Dependence of the density of NbWMo2Se8 (Pmm2) on biaxial strain in the (010) plane

Sought: the biaxial strain in the (010) plane that gives NbWMo2Se8 (Pmm2) a density of 7.513 g/cm³ ± 0.020 g/cm³. Method: PBE+D3(BJ). Program: VASP 6.6.1. Calculations are available only at -1.6, -0.8, 0, +0.8 and +1.6 %.

The first run, at -1.6 %, gives 7.798 g/cm³.

The result is too high. The next setting, -0.8 %, was taken on the side indicated by the fact that stretching a crystal usually lowers its density. It gave 7.699 g/cm³.

By a linear estimate from the two latest runs, the target lies at about +0.70 %. The run is made at +0.8 %, the nearest possible setting, and gives 7.503 g/cm³.

The deviation from the target 7.513 g/cm³ is within the tolerance, so the search stops here.